The goal is a lattice parameter a of 3.6940 Å for CrMoO6 (P4/mmm), within 0.0020 Å. We change the pressure and calculate the lattice parameter a with PBEsol, using VASP 6.6.1. You can run the calculation at 0, 2.5, 5 and 7.5 GPa, but at no other setting.

We start at 5 GPa. The result is 3.6798 Å. So far the result is too low. We use a known fact here: pressure usually shortens the lattice parameters. This points to 2.5 GPa, which gives 3.6934 Å. This is within the tolerance, so the search ends.